Among 12 crystals of three elements, one with a mean nearest-neighbour distance of 2.2869 Å, within 0.0300 Å, is sought. Calculations use PW91 in VASP, one candidate per run. Candidates and their mean atomic mass, known beforehand:

```
candidate                  mean atomic mass (u)
ScGaF6 (R-3)                              28.58
ZnWF6 (R-3)                               45.40
GaAgTe2 (I-42d)                          108.20
In2CdO4 (spinel)                          58.01
LaSb5O12 (R-3m)                           52.21
HfRuN2 (P-6m2)                            76.89
BaZrO3 (cubic perovskite)                 55.31
GeSn4C3 (P-43m)                           72.94
PbBi2Te4 (I-4m2)                         162.22
YHSe (P-6m2)                              56.30
AlGa2Sb3 (I-4m2)                          88.62
Zr3HfO8 (P-4m2)                           48.35
```

Among crystals of three elements, a higher mean atomic mass has mostly gone with a larger mean nearest-neighbour distance in earlier results. The search uses this to choose candidates. The first candidate is Zr3HfO8, with a mean nearest-neighbour distance of 2.0775 Å. To raise the value, GeSn4C3 (mean atomic mass 72.94 u, so higher) is tried: 2.3093 Å. The target is met within the tolerance, and this crystal ends the search.